Which biaxial strain in the (100) plane gives ZrHf3Se2S6 (Cm) a minimum direct gap of 0.69 eV, within 0.02 eV? Calculations with vdW-DF-C09 in SIESTA will tell us. These calculations start from structures relaxed earlier with another method, namely PBE+D3(BJ). Our options for the calculation are -1.2, 0, +1.2 and +2.4 %. Any answer has to be one of these.

We start at −1.2 % and get 0.26 eV. Because the first run used an extreme setting and undershot, every remaining candidate lies on the same side. Next up is +1.2 %, and it comes out at 0.62 eV. The last step helped, but only partly, so we push on to +2.4 % and get 0.70 eV. That is within the tolerance, so we stop. If we interpolate between the runs, we'd hit exactly 0.69 eV at roughly +2.25 %.

Here are all the runs from above, listed in the order they were done.

| strain (%) | minimum direct gap (eV) |
|---|---|
| −1.2 | 0.26 |
| 1.2 | 0.62 |
| 2.4 | 0.70 |